At what biaxial strain in the (001) plane does the strain normal to the plane of Fe2Co2N (P4/mmm) come to -0.5 %, within 0.1 %? This is settled by calculations with PBE in Quantum ESPRESSO. Runs could be performed at -1.6, -0.8, +0.8 and +1.6 % and at no other settings.

A first calculation at -1.6 % gives 1.1 %.

The value so far is too high. Since a crystal that is stretched in a plane usually gets thinner across it, the next setting is +0.8 %, which gives -0.5 %.

The search thus ends after two runs, the target of -0.5 % being met within the tolerance.